The search looks among 9 films that contain vanadium for one with a maximum atomic spin moment of 1.9 μB, within 0.1 μB. Each candidate is calculated in turn with r2SCAN in VASP. Structure relaxation was done earlier, with PBE. The table lists the candidates with their density of states near the Fermi level. The values come from earlier calculations.

```
candidate,crystal structure,film,DOS within 0.2 eV of the Fermi level (states/eV per atom)
TiV3Co3Si2(110),–,"12 Å, Ti at the surface",0.350
V4GaS8(001),F-43m,14.6 Å,0.230
ZrVW2Si4(010),–,"10 Å, V at the surface",0.497
VO2(001),P4_2/mnm,5.7 Å,0.391
VAl3(100),I4/mmm,7.5 Å,0.491
VNi2S2(10-11),–,"8 Å, V at the surface",0.578
TiVO4(010),Cmmm,13.2 Å,0.305
VNi2(010),Immm,3.6 Å,1.044
VPt3(111),Cu3Au type,6.8 Å,1.135
```

For films that contain vanadium, earlier results link a higher density of states near the Fermi level with a larger maximum atomic spin moment in most cases. The choice of the next candidate followed this rule.

First, VO2(001) is tried. It gives a maximum atomic spin moment of 1.2 μB.

The value is too low. The search moves to a higher density of states near the Fermi level. VPt3(111), with 1.135 states/eV per atom, gives 1.9 μB.

This crystal is the one sought. The search needed two runs in total.